Finding a wanted transverse speed of sound among crystals of space group R3m

The task is to identify, from 12 crystals of space group R3m, a crystal whose transverse speed of sound equals 2.368 km/s within 0.050 km/s. I proceed candidate by candidate, calculating the transverse speed of sound with MACE-MPA-0 in MACE 0.3.16. To guide the search, I use the mean atomic mass, which is known for all candidates and given below.

\begin{tabular}{lr}
\hline
candidate & mean atomic mass (u) \\
\hline
MgGa4CdO8 & 38.83 \\
NbWSiC & 79.21 \\
Li4ZnGaAg2 & 47.33 \\
ZrTiSn2O6 & 47.25 \\
Zn3Hg2Se4S & 94.53 \\
GaB3SbP3 & 39.60 \\
Fe2Co2Pd & 67.20 \\
TiVC & 36.94 \\
NiAg2Ru & 93.88 \\
GaInSb2 & 107.02 \\
MgGa2O4 & 32.54 \\
TaNbSiC & 78.49 \\
\hline
\end{tabular}

For crystals of space group R3m, previous results indicate that the transverse speed of sound is mostly lower when the mean atomic mass is higher. This tells me which candidate to take next.

I began with MgGa4CdO8, for which the transverse speed of sound comes out as 3.134 km/s. As the value is too high, I went on to Fe2Co2Pd, whose mean atomic mass of 67.20 u is higher. The calculation gives 2.533 km/s. A linear estimate from the last two results places the target near a mean atomic mass of 74.99 u. The closest remaining candidate is TaNbSiC (78.49 u), which gives 2.397 km/s. This crystal is the one sought, and three runs were enough to find it.